The density of ScAlN2 (C2/m) is to reach 4.005 g/cm³ within 0.007 g/cm³. The biaxial strain in the (001) plane needed is found by calculations with CHGNet 0.3.0 in the chgnet package. Only the settings 0, +1, +2 and +3 % are available for runs.

First run at 0 % gives 4.144 g/cm³.
It is known that stretching a crystal usually lowers its density. With the value too high, this favours +1 %, which gives 4.096 g/cm³.
The last two runs, joined by a straight line, put the target near +2.9 %. At +3 %, the closest setting available: 4.000 g/cm³.
The search is complete after three runs, as this result lies within tolerance.